At what biaxial strain in the (100) plane does the volume per atom of HfO2 (P4_2/nmc) reach 10.941 Å³, within 0.020 Å³? We answer this with PET-MAD-S 1.6 calculations in UPET. Pick from -3.6, -2.4, -1.2 and 0 %. Those are the only settings we can run.

Our first setting is −2.4 %. It gives 10.782 Å³. The last value was too low. Since stretching a crystal usually gives it more volume, the right move is toward 0 %. The result there is 11.107 Å³. The linear estimate from the last two runs is about −1.2 %. The nearest setting is −1.2 %. There we get 10.948 Å³. That falls within the tolerance. We are done after three runs.